Screening crystals with the antifluorite structure by their band gap

Here we search 9 crystals with the antifluorite structure for one with a band gap of 3.920 eV, accepting a deviation of 0.100 eV. The calculations, made one candidate at a time, use r2SCAN in GPAW 26.7.0. The geometry of each crystal was fixed in advance by a relaxation with PBEsol. The following table lists the known mean atomic mass of each crystal.

| candidate | mean atomic mass (u) |
|---|---|
| Li2S | 15 |
| Ti2Ni | 51 |
| Al2Pt | 83 |
| V2Ni | 54 |
| Sr2Si | 68 |
| Na2Se | 42 |
| Li2Te | 47 |
| Mg2Sn | 56 |
| Rh2P | 79 |

It helps to know a trend seen in earlier results for crystals with the antifluorite structure: a higher mean atomic mass usually comes with a smaller band gap. We rely on this trend when picking candidates.

To begin with, we calculate Rh2P and find a band gap of 0.000 eV. Since the value is too low, the next candidate should have a lower mean atomic mass. We take Li2S (15 u) and find 3.858 eV. This crystal meets the target within the tolerance, which concludes the search.